Question: which of 12 crystals of space group P-4m2 has a heat capacity at 300 K of 20.71 J/(K·mol of atoms), within 0.30 J/(K·mol of atoms)? The heat capacity at 300 K is calculated with PET-OMAD-S in UPET 0.3.1, one candidate at a time.

Earlier calculations give the mean nearest-neighbour distance of each candidate:

```
candidate,mean nearest-neighbour distance (Å)
ZnCd3Te4,2.750
InB3P4,2.050
Si3Ge,2.366
LuYPt2Sb2,2.807
MgZnTe2,2.681
AlIn3As4,2.574
Zn4Se3S,2.398
GaAlAs2,2.457
B2AsN,1.776
Zn2TeS,2.427
SiGe2Pb,2.508
Si7Ge,2.359
```

Among crystals of space group P-4m2, earlier results link the two properties. When the mean nearest-neighbour distance is larger, the heat capacity at 300 K is mostly higher. The choice follows this.

Start with SiGe2Pb. Result: 23.31 J/(K·mol of atoms). The result is above the target. So the next pick is Si7Ge, with a smaller mean nearest-neighbour distance of 2.359 Å. It gives 20.50 J/(K·mol of atoms). That is close enough to 20.71 J/(K·mol of atoms). This crystal is the answer.